From 13 crystals that contain aluminium, a crystal is to be identified whose band gap is 1.70 eV, within 0.10 eV. The band gap is obtained one candidate at a time from PBE0@PBE calculations in GPAW. The structures entering these calculations were taken from an earlier relaxation with PBEsol. The table below lists the mean atomic mass of each candidate, which is already known.

| candidate | mean atomic mass (u) |
|---|---|
| SrAlSiH (P3m1) | 35.92 |
| Y2AlN3 (I4/mmm) | 41.14 |
| AlGa2N3 (Imm2) | 34.74 |
| AlBiO4 (I-4) | 49.99 |
| AlIn2AsP2 (Imm2) | 65.58 |
| Y3AlO6 (Cm) | 38.97 |
| Al2GaInN4 (I-4) | 36.82 |
| AlAgS2 (P3m1) | 49.74 |
| AlGaAsP (C2) | 50.65 |
| AlGa2As3 (Cm) | 65.20 |
| Al3Ga2InP6 (Pm) | 43.42 |
| CaZrAl2O6 (P4/mmm) | 28.13 |
| Al4Ga2Sb3As3 (Cm) | 69.79 |

The choice is guided by earlier results for crystals that contain aluminium: where the mean atomic mass is higher, the band gap mostly takes a smaller value.

1. The first crystal calculated is AlGa2N3, with a result of 4.42 eV.
2. To lower the result, the search moves to a higher mean atomic mass: AlGa2As3, with 65.20 u, gives 1.98 eV.
3. The last two results suggest, by a linear estimate, a mean atomic mass of about 68.70 u. Al4Ga2Sb3As3 is closest among those left, at 69.79 u. It yields 1.66 eV.

The search is thus complete: this crystal meets the requirement within the tolerance.